### Search over biaxial strain in the (001) plane for the target density of In2Ag2Te3Se (C2)

This search looks for the biaxial strain in the (001) plane at which the density of In2Ag2Te3Se (C2) comes to 5.915 g/cm³, within 0.010 g/cm³, using PBEsol in GPAW 26.7.0. We can run calculations only at -2.4, -1.2, 0, +1.2 and +2.4 %.

Starting at 0 %, the calculation gives 6.014 g/cm³. The current result is too high, and stretching a crystal usually lowers its density. The next run therefore uses +2.4 % and yields 5.912 g/cm³. The result matches the target of 5.915 g/cm³ within the tolerance, and the search stops after two runs.